The task is to find, among 13 films with (11-20) faces, one with a surface energy of 2.0 J/m² ± 0.1 J/m². Candidates are calculated one after another with PET-OMat-S in UPET 0.3.1.

For each candidate, the table lists the mean nearest-neighbour distance obtained in earlier calculations.

```
candidate         crystal structure    film  mean nearest-neighbour distance (Å)
AlInAsP(11-20)                  R3m  12.2 Å                                 2.46
LiNbO3(11-20)                   R3c   5.2 Å                                 1.90
Be3CdSeS3(11-20)                R3m   5.4 Å                                 2.15
Mg4TeS3(11-20)                 P3m1   4.2 Å                                 2.46
LaAlO3(11-20)                  R-3c   8.0 Å                                 1.98
HfTi3CN3(11-20)                 R3m   4.6 Å                                 2.05
ScAlN2(11-20)                  P3m1  10.0 Å                                 1.91
GaAlN2(11-20)                   R3m   9.4 Å                                 1.88
In2AsP(11-20)                   R3m   6.3 Å                                 2.59
Zn3Hg2S5(11-20)                 R3m   7.8 Å                                 2.36
SiGePbC(11-20)                  R3m   3.9 Å                                 2.04
CoCu2Ag(11-20)                 P3m1   6.5 Å                                 2.47
Si3C(11-20)                    P3m1  10.1 Å                                 2.00
```

A guide for the search comes from earlier results for films with (11-20) faces. Within this group, a larger mean nearest-neighbour distance mostly goes with a lower surface energy.

Mg4TeS3(11-20) is calculated first, and its surface energy is 0.3 J/m².

Since the value is too low, the next crystal should have a smaller mean nearest-neighbour distance. The choice is LiNbO3(11-20), at 1.90 Å, and it yields 0.8 J/m².

The value is too low, so the search turns to a smaller mean nearest-neighbour distance: GaAlN2(11-20), at 1.88 Å, gives 2.0 J/m².

The result matches the target of 2.0 J/m² within the tolerance, and this crystal is the one sought. The search ends after three runs.